At what pressure does Sc (hcp) reach a density of states near the Fermi level of 1.739 states/eV per atom, to within 0.009 states/eV per atom? Calculations with PBEsol in VASP answer this. Any answer must be taken from the settings that can actually be run, which are 0, 2, 4 and 6 GPa.

A first calculation at 0 GPa yields 1.913 states/eV per atom. The first run used the setting at one end of the range, and its value came out too high. That leaves only the settings on one side, so 2 GPa is tried next. It gives 1.847 states/eV per atom. On a straight line through the two most recent points, the target would be met at about 5.3 GPa. The closest available setting, 6 GPa, gives 1.739 states/eV per atom. That is close enough to the target of 1.739 states/eV per atom, and the search stops after three runs.